### Which biaxial strain in the (0001) plane gives KNbO3 (R3m) the wanted maximum zone-centre phonon frequency without LO shift

This search looks for the biaxial strain in the (0001) plane at which the maximum zone-centre phonon frequency without LO shift of KNbO3 (R3m) comes to 546.4 cm⁻¹, within 0.7 cm⁻¹, using PET-OMAD-S in UPET. Only the settings -0.8, 0, +0.8 and +1.6 % are available for runs.

Starting at 0 %, the calculation gives 554.2 cm⁻¹.

This is too high, and one run does not show which way to move, so the second run goes to +1.6 %. It gives 546.9 cm⁻¹. The target of 546.4 cm⁻¹ is met within the tolerance, so no further run is needed.